The task: find, among 15 films that contain gallium, a crystal whose electron affinity equals 3.88 eV to within 0.04 eV. PBEsol calculations in SIESTA handle one candidate at a time. Before these calculations, PBE relaxes the crystal structures.

The table below lists the band gap for each candidate, taken from earlier calculations.

| candidate | crystal structure | film | band gap (eV) |
|---|---|---|---|
| Ga4As3P(11-20) | R3m | 4.0 Å | 1.7 |
| AlGaAsN(11-20) | P3m1 | 7.2 Å | 0.5 |
| GaAlN2(11-20) | P3m1 | 6.3 Å | 2.2 |
| Ga3SbAsP(11-20) | P3m1 | 8.2 Å | 1.0 |
| GaInAsN(11-20) | P3m1 | 5.6 Å | 0.3 |
| GaInAsP(11-20) | R3m | 4.1 Å | 1.8 |
| AlGa2As3(11-20) | P3m1 | 8.1 Å | 1.1 |
| Ga2In3AsP4(11-20) | R3m | 4.1 Å | 1.8 |
| GaInP2(11-20) | P3m1 | 4.0 Å | 1.9 |
| Al4Ga2Sb3As3(100) | – | 8 Å, Sb at the surface | 0.6 |
| GaAlP2(11-20) | P3m1 | 3.9 Å | 2.0 |
| AlGaWO6(100) | P-42_1m | 9.2 Å | 1.3 |
| GaAlAs2(11-20) | P3m1 | 10.1 Å | 1.4 |
| Al2GaAs3(100) | – | 8 Å, As at the surface | 1.1 |
| Ga2PN(11-20) | P3m1 | 3.6 Å | 2.2 |

Earlier results for films that contain gallium show that those with a larger band gap mostly have a smaller electron affinity. We use this to guide the choice. First we compute GaAlP2(11-20) and find an electron affinity of 3.73 eV. Since the value is too low, we choose GaInP2(11-20), with a smaller band gap of 1.9 eV, and obtain 3.71 eV. This result for GaInP2(11-20) departs from the target despite its band gap, so the rule of thumb has limits. The search goes on. We need a smaller band gap and take GaInAsP(11-20), with 1.8 eV. It returns 3.49 eV. The rule of thumb fails for GaInAsP(11-20): its result moves away from the target. The band gap is not all that counts, and the search continues. Since the value is too low, we choose GaAlAs2(11-20), with a smaller band gap of 1.4 eV, and obtain 3.87 eV. With this the target 3.88 eV is reached, and this crystal is our answer. The search uses four runs.